Among 10 crystals of four elements, we search for a formation energy of -2.66 eV/atom, with a tolerance of 0.08 eV/atom. The formation energy is calculated for one candidate after another, with SevenNet-l3i5 in SevenNet 0.13.0.

The mean atomic mass of each candidate is already known. It is listed below.

| candidate | structure | mean atomic mass (u) |
|---|---|---|
| Sr2TiSnO6 | Pmm2 | 43.8 |
| TiNi3PtSi | P3m1 | 74.5 |
| CuAgGeTe3 | Cm | 104.5 |
| BaSr3Sn4O12 | Pmm2 | 53.4 |
| TiCo2Mo2Si3 | Cmcm | 55.2 |
| Sr2RuSnO6 | P4/mmm | 49.1 |
| HfTaCN | P3m1 | 96.4 |
| Cd3CuSn2O8 | Pm | 54.7 |
| Li2NbVS6 | R3 | 35.0 |
| Al3BSb3As | R3m | 66.5 |

For crystals of four elements, earlier results show that the mean atomic mass and the formation energy mostly rise together. So a higher mean atomic mass points to a higher formation energy. I chose candidates with this in mind.

1. The first candidate is Al3BSb3As. Its formation energy comes out as -0.01 eV/atom.
2. The result is above the target. The next candidate should have a lower mean atomic mass. We choose Sr2TiSnO6, at 43.8 u. It gives -2.66 eV/atom.

It meets the target within the tolerance. The search needed two runs to find this crystal.